At what thickness of a film with (0001) faces does the surface energy of WSi2 (P6_222) reach 1.83 J/m², to within 0.02 J/m²? We answer this with calculations using PET-MAD-S 1.6 in UPET. Runs are available only at 4.4, 6.6, 8.8 and 11 Å, and no intermediate settings may be used.

A first calculation at 6.6 Å yields 1.98 J/m². The value is above the target. Since one run alone does not show the direction, we try 11 Å next and obtain 1.82 J/m². That is close enough to 1.83 J/m² to meet the tolerance, and the search is therefore finished.